For Al4Sb3P (P-43m), the strain along [111] under uniaxial stress is varied until the band gap reaches 1.72 eV, within 0.01 eV. Each value comes from GLLB-SC in GPAW 26.7.0. The crystal structures were relaxed beforehand with PBEsol. The calculations can be run at 0, +1, +2 and +3 % and at no other settings.

At +2 %, the calculation gives 1.60 eV. That is too low, and one run does not show which way to go, so a second run is made at +3 %. It gives 1.51 eV. A straight line through the two latest runs hits the target near +0.7 %, so the next run is at +1 %. It gives 1.67 eV. A linear estimate from the last two points puts the target near +0.4 %. We run at 0 %, the closest setting, and get 1.72 eV. This is within the tolerance, so the search ends.